### Finding the biaxial strain in the (11-20) plane at which GaP (wurtzite) reaches a target volume per atom

To find the biaxial strain in the (11-20) plane that gives GaP (wurtzite) a volume per atom of 21.02 Å³ (within 0.07 Å³), I ran a series of PBEsol calculations in VASP. The set of settings is fixed at 0, +1.5, +3 and +4.5 %, and runs outside that set are not possible.

The first calculation is at 0 % and yields 20.06 Å³.

Here it helps to recall that stretching a crystal usually gives it more volume. The value is currently too low, so the next run uses +1.5 % and gives 20.51 Å³.

From a straight line through the two most recent results, the target should be at about +3.2 %. The run at +3 %, as close as possible to that, gives 20.99 Å³.

That falls within the tolerance around the target, which ends the search.